**Screening titanium-doped crystals for a wanted change in volume per atom**

Which of these 14 titanium-doped crystals has a change in volume per atom of -0.351 %, to within 0.070 %? We work through them one at a time with r2SCAN+SOC in the unnamed code.

Before starting, it helps to have the distance to the site's neighbours of each candidate at hand. These values come from earlier calculations:

```
candidate,crystal structure,defect,mean distance to neighbours (Å)
HfB2,P6/mmm,"Ti-doped, cell of 24 atoms",2.4730
TaNb2C3,P2/m,"Ti-doped, cell of 24 atoms",2.2151
Sc4C3,I-43d,"Ti-doped, cell of 56 atoms",2.0660
MgBi2O6,P4_2/mnm,"Ti-doped, cell of 36 atoms",1.9833
Pd,fcc,"Ti-doped, cell of 27 atoms",2.7251
Hf4Co7Ge6,Im-3m,"Ti-doped, cell of 34 atoms",2.7339
TaC,rock salt,"Ti-doped, cell of 54 atoms",2.2265
Nb4O5,P4_2/nmc,"Ti-doped, cell of 36 atoms",2.0490
Nb3In,Pm-3n,"Ti-doped, cell of 32 atoms",3.0865
ReB2,P6_3/mmc,"Ti-doped, cell of 24 atoms",2.2729
NbCu3S4,P-43m,"Ti-doped, cell of 32 atoms",2.2700
NbIr,P4/mmm,"Ti-doped, cell of 32 atoms",2.8098
Nb2GaC,P6_3/mmc,"Ti-doped, cell of 32 atoms",2.1315
LuH2,fluorite,"Ti-doped, cell of 24 atoms",2.0085
```

To pick candidates we lean on earlier results for titanium-doped crystals: those with a larger distance to the site's neighbours mostly have a larger change in volume per atom.

We begin with Ti-doped MgBi2O6 and obtain -1.814 %. Below target, so we go to Ti-doped HfB2, whose distance to the site's neighbours is larger at 2.4730 Å. Result: -1.519 %. To bring the value up we choose a larger distance to the site's neighbours: Ti-doped NbIr has 2.8098 Å and gives -0.309 %. That is within the tolerance, so this is the crystal we were looking for.